At which biaxial strain in the (010) plane does the minimum direct gap of Ba3HfTi2O9 (Amm2) reach 3.24 eV, within 0.01 eV? This is answered with r2SCAN calculations in VASP 6.6.1. The available settings are limited to -2.25, -1.5, -0.75 and 0 %.

Run 1 at -2.25 % yields 3.18 eV. The first run used the setting at one end of the range, and its value came out too low. That leaves only the settings on one side, so -1.5 % is tried next. It gives 3.24 eV. This meets the target of 3.24 eV within tolerance, so no further runs are needed.